# Finding the biaxial strain in the (0001) plane that gives GeSnTe2 (R-3m) a wanted density

The aim is to find the biaxial strain in the (0001) plane at which GeSnTe2 (R-3m) has a density of 6.303 g/cm³, to within 0.009 g/cm³. Runs are made with r2SCAN in VASP. Only the following settings can be run: -0.8, 0, +0.8 and +1.6 %.

Run 1 is at +1.6 %. It gives 6.193 g/cm³. Current value: too low. Because stretching a crystal usually lowers its density, the search moves toward 0 %. Result: 6.309 g/cm³. This is within the tolerance, so the search stops here.